### Finding a target density among crystals that contain nitrogen

I tried to identify which of 11 crystals that contain nitrogen has a density matching 4.7 g/cm³ within 0.3 g/cm³. For this I ran r2SCAN calculations in the unnamed plane-wave code, one candidate at a time.

For every candidate the mean atomic mass was known beforehand, as shown in the table.

| candidate | mean atomic mass (u) |
|---|---|
| ScGaN2 (Pmmn) | 35.67 |
| GaAlN2 (C2/m) | 31.18 |
| ZrNbW2N2 (Amm2) | 96.64 |
| ZrSiN2O (Cc) | 32.66 |
| Ge2SnN4 (P2_1/m) | 45.71 |
| Al2InAsN2 (P3m1) | 45.29 |
| CrMo3N4 (P-6m2) | 49.48 |
| RuWN (I-4m2) | 99.64 |
| Gd4BiSbN4 (P4/mmm) | 101.58 |
| Si2N2O (Imm2) | 20.04 |
| ScAl2B2N5 (R3m) | 19.06 |

I chose the next candidate based on earlier results for crystals that contain nitrogen, where a higher mean atomic mass usually comes with a higher density. My first calculation was for ZrNbW2N2, with a result of 11.9 g/cm³. The value was too high. I therefore picked ZrSiN2O, with a lower mean atomic mass of 32.66 u, and got 3.5 g/cm³. From a linear estimate based on the last two results, the target should lie near a mean atomic mass of 41.80 u. The closest remaining candidate was Al2InAsN2, at 45.29 u, which gave 4.7 g/cm³. This crystal matches the target of 4.7 g/cm³ within the tolerance, which ended my search.